Among 12 crystals that contain indium, we seek one whose band gap equals 1.392 eV within 0.060 eV. The band gap is computed with PBEsol in the unnamed code, for a single candidate per run.

Previous calculations provide the formation energy of all candidates, and we summarise them in the table that follows.

```
candidate      structure  formation energy (eV/atom)
Al3InN4             P3m1                       −1.02
Al2GaInP4           Pmm2                       −0.43
InGeBiSe4          I-4m2                       −0.26
AlGa2In3As3N3       P3m1                       −0.06
Al5InN6             P3m1                       −1.16
Y2Sc5InN8         P4/mmm                       −1.66
InAs            wurtzite                       −0.19
Al5InAs6            P3m1                       −0.38
ZnIn2Te4             I-4                       −0.32
Al5InP6             P3m1                       −0.50
AlInCu2O4           C2/m                       −1.58
Ga2In5As7            R3m                       −0.21
```

Previous results for crystals that contain indium suggest a rule we can use here: a higher formation energy mostly comes with a smaller band gap. We pick candidates accordingly.

We begin with Al5InP6. Result: 1.269 eV.

We are below the target and go to a lower formation energy: the calculation for Al3InN4, with a formation energy of −1.02 eV/atom, yields 1.399 eV.

That meets the target of 1.392 eV, so the search stops with this crystal.